# Selection of crystals that contain aluminium by band gap

This entry searches 10 crystals that contain aluminium for a band gap of 1.588 eV, allowing a deviation of 0.100 eV. Each candidate is calculated separately with WC in PySCF 2.15.1. These calculations start from structures that had been relaxed with PBE.

As a guide, the table below gives the mean atomic mass, which is known for every candidate:

| candidate | structure | mean atomic mass (u) |
|---|---|---|
| Al2O3 | R-3c | 20 |
| ScAlN2 | P3m1 | 25 |
| AlInP2 | R3m | 51 |
| TaAl | WC type | 104 |
| GaAlN2 | P-4m2 | 31 |
| AlP | zinc blende | 29 |
| AlInCu2O4 | P-3m1 | 42 |
| AlIn3P4 | Pmm2 | 62 |
| ScAlCu2O4 | P-3m1 | 33 |
| LuAl2GaO6 | R3 | 39 |

For crystals that contain aluminium, previous results indicate that the band gap is mostly smaller where the mean atomic mass is higher. The choice of the next candidate is based on this trend. For GaAlN2, the first candidate, the calculation yields 2.591 eV. Since the value is too high, AlInCu2O4 is calculated next, its mean atomic mass (42 u) being higher. The result is 0.467 eV. A lower mean atomic mass is called for, as the last value was too low. For ScAlCu2O4, with a mean atomic mass of 33 u, the calculation gives 1.644 eV. Its value lies within the tolerance, and this crystal is accordingly the one that was sought. The search required three runs.